Search over thickness of a film with (001) faces for a chosen band gap of ZrO2 (I4_1/amd)

The question is which thickness of a film with (001) faces brings the band gap of ZrO2 (I4_1/amd) to 3.099 eV, within 0.020 eV. Each run uses PBE in Quantum ESPRESSO. Available settings for runs: 5.4, 8.1, 10.8 and 13.5 Å, and none in between.

The search starts at 10.8 Å and gets 3.154 eV.

One run cannot tell which way lowers the value. A run at 13.5 Å gives 3.105 eV. That is close enough to 3.099 eV, within tolerance, so no further run is made.